Calculations with mBEEF in VASP determine the biaxial strain in the (001) plane that brings the Fermi velocity of ZnSe (rock salt) to 3.901 ×10⁵ m/s within 0.008 ×10⁵ m/s. The available settings are limited to 0, +1, +2 and +3 %.

First run at 0 % gives 3.961 ×10⁵ m/s.

+2 % is tried next, as the first run, made at the outermost setting, came out too high and left settings on one side only. Result: 3.859 ×10⁵ m/s.

By a straight line through the last two runs, the target lies at about +1.2 %. Run at +1 %, the nearest available: 3.900 ×10⁵ m/s.

That matches 3.901 ×10⁵ m/s within tolerance, and the search stops here, after three runs.

Runs in chronological order:

```
strain (%)  mean Fermi velocity (×10⁵ m/s)
0                                    3.961
2                                    3.859
1                                    3.900
```